**The density of Ge3N4 (P31c) as a function of the biaxial strain in the (10-10) plane**

At which biaxial strain in the (10-10) plane does the density of Ge3N4 (P31c) reach 5.089 g/cm³, within 0.010 g/cm³? We answer this with a series of PBEsol calculations in the unnamed plane-wave code. Only the settings -2, -1, 0, +1 and +2 % were available for the calculations, and any answer must be drawn from them.

At 0 %, the initial run gives 5.212 g/cm³. The value so far was too high. Because stretching a crystal usually lowers its density, the next run used +1 %, which gave 5.147 g/cm³. The straight line through the two latest points crosses the target at about +1.9 %, and the nearest available setting, +2 %, yields 5.085 g/cm³. This meets the target of 5.089 g/cm³ within the tolerance, and the search stops.